We ask which of 12 crystals of space group P3m1 that contain selenium has a minimum direct gap of 1.57 eV, within 0.05 eV. The minimum direct gap is calculated with PBE in GPAW, one candidate at a time. The structures used here had previously been relaxed with PBEsol. Each candidate's mean atomic mass, known beforehand, appears in the table below.

| candidate | mean atomic mass (u) |
|---|---|
| MgZnSe2 | 61.9 |
| Zn6Te5Se | 92.4 |
| Sn2PbTe2Se | 129.8 |
| Mg3Te2Se | 67.8 |
| Cd3SnTeSe3 | 102.6 |
| BeCd3Se2S2 | 71.0 |
| Mg4TeSe2S | 51.9 |
| MgZn2Se3 | 65.3 |
| MgCdSe2 | 73.7 |
| Pb2SeS | 131.4 |
| MgHgSe2 | 95.7 |
| Ge2SnTe2Se | 99.7 |

Among crystals of space group P3m1 that contain selenium, a higher mean atomic mass has mostly gone together with a smaller minimum direct gap in earlier results, and the search makes use of this.

1. A first calculation on BeCd3Se2S2 yields 0.96 eV.
2. This is too low, so a crystal with a lower mean atomic mass is chosen next: Mg4TeSe2S, with a mean atomic mass of 51.9 u. It gives 1.68 eV.
3. A straight line through the last two results puts the target at a mean atomic mass of about 54.8 u. Among the remaining candidates, MgZnSe2 comes nearest, at 61.9 u, and it gives 1.67 eV.
4. Since the value is too high, we move to a crystal with a higher mean atomic mass, namely MgZn2Se3 at 65.3 u. Its result is 1.55 eV.

Since this result falls within the tolerance, this is the crystal that was sought, found after four runs.